### Crystals that contain arsenic: selection of a crystal with a given Debye temperature

The aim is to identify which of 11 crystals that contain arsenic has a Debye temperature of 249.3 K, within 7.0 K. The Debye temperature is calculated for one candidate at a time with SevenNet-0+D3(BJ) in SevenNet.

The candidates and their previously known mean atomic masses are as follows.

| candidate | structure | mean atomic mass (u) |
|---|---|---|
| AlIn6As6P | Cm | 85.5 |
| ZnAlAsSe | R3m | 61.6 |
| Ga5As4P | R3m | 67.9 |
| Al2SbAs | P-4m2 | 62.7 |
| In2BiAs | P-4m2 | 128.4 |
| ZnAl2SiAs4 | I-42m | 55.9 |
| Sb2As2Te5Se | R3m | 111.0 |
| GaIn4Sb3As2 | Cm | 104.4 |
| ZnGa2SiAs4 | I-42m | 66.6 |
| Al3As2P | I-4m2 | 43.6 |
| Al5Sb4As | Imm2 | 69.7 |

In earlier results for crystals that contain arsenic, the mean atomic mass and the Debye temperature mostly move in opposite directions: a higher mean atomic mass goes with a lower Debye temperature. This trend is used in selecting the next candidate. GaIn4Sb3As2 was calculated first and yielded 166.0 K. To bring the value up, the next pick had a lower mean atomic mass. It was Al5Sb4As, whose mean atomic mass was 69.7 u, and the result was 238.5 K. A linear estimate from the last two points places the target near a mean atomic mass of 64.5 u. The closest remaining candidate is Al2SbAs, at 62.7 u, which yielded 264.4 K. Joining the last two results by a straight line, the target corresponds to a mean atomic mass of approximately 66.8 u. The calculation for ZnGa2SiAs4, the nearest remaining candidate at 66.6 u, gave 250.8 K. The value falls within the tolerance, so the search was stopped at this crystal.